The goal is a density of 13.42 g/cm³ for Ti2Ta5Ru7 (P4/mmm), with a tolerance of 0.01 g/cm³, and the setting we vary is the biaxial strain in the (001) plane. Each run is a PBEsol calculation in VASP. Runs exist for -0.75, 0, +0.75 and +1.5 %. Those are the only settings we can pick from.

Starting at +0.75 %, the result is 13.35 g/cm³.

The current value is too low. It is known that stretching a crystal usually lowers its density. Following that, the next setting is 0 %, with a result of 13.41 g/cm³.

With 13.41 g/cm³ at 0 %, the target is met, after two runs altogether.